## Tuning the volume per atom of Al5Co2 (P6_3/mmc) through the biaxial strain in the (0001) plane

The question here is which biaxial strain in the (0001) plane brings the volume per atom of Al5Co2 (P6_3/mmc) to 13.623 Å³ within 0.020 Å³, and we address it with PBEsol in VASP. Because the runs could be performed only at 0, +0.8, +1.6 and +2.4 %, the search for the wanted value is restricted to these settings.

The search opens with a run at 0 %, which gives 13.470 Å³. The value so far was too low. Because stretching a crystal usually gives it more volume, the next run used +1.6 %, which gave 13.800 Å³.

From the last two runs, a linear estimate puts the target at roughly +0.74 %. At +0.8 %, the closest setting available, the result is 13.635 Å³. This meets the target of 13.623 Å³ within the tolerance, and the search stops.

Each run described in this section appears in the table below, arranged in the order in which it was made.

\begin{tabular}{lr}
\hline
strain (\%) & volume per atom (Å³) \\
\hline
0 & 13.470 \\
1.6 & 13.800 \\
0.8 & 13.635 \\
\hline
\end{tabular}